## Biaxial strain in the (010) plane needed for a given minimum direct gap in Zn2Al3GaO8 (Cm)

Goal: find the biaxial strain in the (010) plane at which the minimum direct gap of Zn2Al3GaO8 (Cm) reaches 2.61 eV, within 0.01 eV. Calculations with LDA in VASP 6.6.1. We can compute at -4.5, -3, -1.5 and 0 %, and at no setting in between.

At −1.5 % the result is 2.54 eV.
Too low, and the direction is not yet known. Second run at 0 %: 2.47 eV.
A straight line through the last two runs reaches the target near −3.0 %. Nearest available setting −3 % gives 2.61 eV.
Close enough to the target of 2.61 eV. Search finished.